**Choice of a crystal among crystals that contain gallium by formation energy**

Among 12 crystals that contain gallium, which one reaches a formation energy of −0.714 eV/atom within 0.050 eV/atom? LDA calculations in VASP test one candidate at a time.

The table gives the volume per atom of the candidates, known from earlier calculations.

| candidate | structure | volume per atom (Å³) |
|---|---|---|
| AlGaIn2Sb4 | Pmm2 | 30.9 |
| AlGaIn2S6 | P-6m2 | 20.2 |
| Ga3AlAs4 | Cm | 22.2 |
| AlGa2AsN4 | P-4m2 | 11.8 |
| Cs4VGaP4 | I222 | 30.8 |
| Y2Al3GaN6 | P3m1 | 10.3 |
| GaAlSb2 | R3m | 28.3 |
| La2GaInAg4 | R-3m | 21.1 |
| Ga2InAs3 | Imm2 | 23.8 |
| GaCu3N | Pm-3m | 11.6 |
| Al4GaSb5 | Imm2 | 28.6 |
| AlGaO3 | R3c | 8.9 |

Earlier results for crystals that contain gallium show that those with a larger volume per atom mostly have a higher formation energy. This guides the choice among the candidates.

First comes Al4GaSb5. Its formation energy is −0.132 eV/atom.

The result is too high. A crystal with a smaller volume per atom follows, Ga3AlAs4 at 22.2 Å³, and gives −0.342 eV/atom.

A straight line through the two latest results gives about 10.9 Å³ for the volume per atom. The nearest candidate left, Y2Al3GaN6 at 10.3 Å³, gives −1.359 eV/atom.

A linear estimate from the last two results points to a volume per atom of about 17.8 Å³. The closest remaining candidate is AlGaIn2S6, at 20.2 Å³, which gives −0.734 eV/atom.

This is the crystal that was looked for, and the search stops here.